This search concerns 10 crystals that contain sodium, of which one with an effective hole mass within 0.040 mₑ of 1.738 mₑ is to be found. Each candidate is evaluated separately in VASP with PBEsol. Values of band gap from earlier calculations are given for all candidates in the following table.

```
candidate     structure  band gap (eV)
NaNbS2         P6_3/mmc            0.6
NaMgHCl2           P2/m            4.0
NaLaZr2O6            Cm            3.4
Na2ScInF6         Fm-3m            2.4
NaAs         P2_12_12_1            0.6
Na3BS3             C2/c            2.5
Na2Zn2CS           P4mm            0.9
NaAgIBr             R3m            1.8
Na2HgI4           P-42m            1.9
NaLi5Br2Cl4        C2/m            5.1
```

For crystals that contain sodium, earlier results indicate that the effective hole mass is mostly larger where the band gap is larger. The candidates are chosen on this basis. A first calculation for Na2Zn2CS gave an effective hole mass of 0.858 mₑ. To bring the value up, the next pick had a larger band gap. It was NaMgHCl2, whose band gap was 4.0 eV, and the result was 1.748 mₑ. The result lies within the tolerance, and the crystal is taken as the one that was looked for.